The task was to find the pressure that brought the density of BaSrFeBiSe6 (F-43m) to 5.711 g/cm³, within 0.010 g/cm³. Calculations were done with PBE in VASP 6.6.1. The search was limited to the settings for which runs were possible, namely 0, 0.5, 1 and 1.5 GPa.

At 0 GPa, the first result was 5.587 g/cm³. 0.5 GPa came next and gave 5.653 g/cm³. It was chosen because the value had been too low and pressure raises the density. Following a straight line through the previous two runs to about 0.94 GPa, we ran at the nearest setting, 1 GPa, and obtained 5.716 g/cm³. That result lay close enough to the target of 5.711 g/cm³, so no further runs were made.